Objective: find the pressure at which the lattice parameter c of Sr2ZrHfO6 (Amm2) reaches 5.796 Å within 0.004 Å. Each run is an AM05 calculation in SIESTA. Runs are available only at the following settings: 0, 2, 4 and 6 GPa.

First run: setting 0 GPa, result 5.852 Å. Because pressure usually shortens the lattice parameters, and the value obtained so far is too high, the search moves to 2 GPa. This run gives 5.823 Å. Assuming a linear dependence between the last two runs gives 3.9 GPa. The closest setting available, 4 GPa, yields 5.795 Å. This value lies within the tolerance around the target of 5.796 Å, so the search stops here.